Using PBE in GPAW 26.7.0, we compute the elastic constant C33 of 9 crystals of space group I4/mmm one by one until a candidate reaches 112.6 GPa within 8.0 GPa.

Earlier calculations give the following values of volume per atom for the candidates.

| candidate | volume per atom (Å³) |
|---|---|
| BaO2 | 17.2 |
| NbRe2 | 15.9 |
| Na | 37.0 |
| HfAl3 | 17.4 |
| Sr4Sb2O | 31.1 |
| SrGe2 | 29.7 |
| TaAl3 | 16.0 |
| SrC2 | 19.2 |
| SrSi2 | 28.6 |

The choice of candidates follows a trend seen in earlier results for crystals of space group I4/mmm. In these, a larger volume per atom usually comes with a lower elastic constant C33. For NbRe2, the first candidate, the calculation gives 456.2 GPa. The value exceeds the target. We therefore choose Na, whose volume per atom is larger at 37.0 Å³, and obtain 8.6 GPa. A linear estimate from the last two results places the target near a volume per atom of 32.1 Å³. The nearest remaining candidate, Sr4Sb2O with 31.1 Å³, yields 72.2 GPa. From a straight line through the two most recent results, the target corresponds to a volume per atom of about 27.4 Å³. The closest remaining crystal is SrSi2 (28.6 Å³), with a result of 120.2 GPa. With this result inside the tolerance, the search identifies this crystal and concludes after four runs.